Searching crystals that contain tellurium for a chosen band gap

The target is a band gap of 2.34 eV, within 0.09 eV. The candidates are 8 crystals that contain tellurium. One candidate at a time is calculated with PBE0@PBE in GPAW. These calculations start from structures relaxed with PBE.

Already known for all candidates is the mean atomic mass. It appears in the table.

| candidate | structure | mean atomic mass (u) |
|---|---|---|
| Na2Te | Pnma | 58 |
| SrTe | rock salt | 108 |
| GeTe | R3m | 100 |
| MgCd2HgTe4 | Amm2 | 120 |
| MgBeCd2Te4 | Cm | 96 |
| Na2TeO4 | Fddd | 34 |
| Zn3CdTe2SeS | Cm | 84 |
| Li2Te | antifluorite | 47 |

For crystals that contain tellurium, the mean atomic mass and the band gap tend to move in opposite directions. A higher mean atomic mass usually means a smaller band gap. The search uses this pattern.

The search starts with Zn3CdTe2SeS. The result is 2.13 eV. The value is too low. The search moves to a lower mean atomic mass. For Li2Te, with 47 u, the result is 3.83 eV. This is above the target. The next candidate should have a higher mean atomic mass. The choice is Na2Te (58 u), which gives 2.98 eV. No match was found. For the wanted crystal, the mean atomic mass should lie between 58 u and 84 u. This follows from the results so far and from the rule that guided the search. No candidate left untried falls between these values. The result nearest to this range was that of Zn3CdTe2SeS, at 2.13 eV.